The question for SrLaGa8 (C2/m) is at which biaxial strain in the (001) plane its volume per atom reaches 20.589 Å³, within 0.010 Å³. I am answering it with PBEsol calculations in GPAW. Runs are possible only at 0, +0.5, +1 and +1.5 %, so the answer has to come from these settings.

I started at +1 %, which gives 20.668 Å³. The value so far was too high. Since stretching a crystal usually gives it more volume, I moved to +0.5 %, on the side this points to, and obtained 20.595 Å³. With that, the target of 20.589 Å³ is met within the tolerance, after two runs in total.